This section determines the pressure at which the volume per atom of SnPb (I-4m2) reaches 30.21 Å³, within 0.10 Å³. The answer is obtained from PET-OMat-S calculations in UPET 0.3.1. The available runs are restricted to the settings 0, 1, 2 and 4 GPa.

Starting at 0 GPa, the calculation returns 30.68 Å³.

It is known that pressure lowers the volume per atom. With the present value too high, the appropriate next setting is 1 GPa, and it gives 30.17 Å³.

The result agrees with the target of 30.21 Å³ within the tolerance, so no further run is needed.